# Searching among crystals of space group Amm2 that contain oxygen for a target effective hole mass

The target is an effective hole mass of 2.75 mₑ, within 0.08 mₑ, among 14 crystals of space group Amm2 that contain oxygen. Calculations with PBE in CP2K were done for one candidate at a time. The crystal structures had already been relaxed with PBEsol before these calculations were done.

Values of the minimum direct gap from earlier calculations are available for all the candidates and are listed in the table.

```json
[
  {"candidate": "KTi2BiO6", "minimum direct gap (eV)": 2.840},
  {"candidate": "Hf3SnO8", "minimum direct gap (eV)": 3.121},
  {"candidate": "KLaHf2O6", "minimum direct gap (eV)": 3.883},
  {"candidate": "KZr2BiO6", "minimum direct gap (eV)": 4.010},
  {"candidate": "ScNbPb2O6", "minimum direct gap (eV)": 2.612},
  {"candidate": "SrCa2Ti3O9", "minimum direct gap (eV)": 2.333},
  {"candidate": "MgZn3O4", "minimum direct gap (eV)": 1.298},
  {"candidate": "Zr2TiPb3O9", "minimum direct gap (eV)": 2.778},
  {"candidate": "Mg2CrMoO8", "minimum direct gap (eV)": 2.635},
  {"candidate": "Mg2CrWO8", "minimum direct gap (eV)": 2.647},
  {"candidate": "KHf2BiO6", "minimum direct gap (eV)": 3.963},
  {"candidate": "NbAlPb2O6", "minimum direct gap (eV)": 1.178},
  {"candidate": "Li8SiGeO8", "minimum direct gap (eV)": 4.633},
  {"candidate": "Sr2ScTaO6", "minimum direct gap (eV)": 1.611}
]
```

Earlier results for crystals of space group Amm2 that contain oxygen show that those with a larger minimum direct gap mostly have a larger effective hole mass, and this was used to guide the choice of candidates. I began with KHf2BiO6, which gives 1.73 mₑ. The result falls short of the target, so Li8SiGeO8 was chosen for its larger minimum direct gap (4.633 eV). It gives 2.77 mₑ. As this falls within the tolerance, this crystal is the one sought, and no further crystals were examined.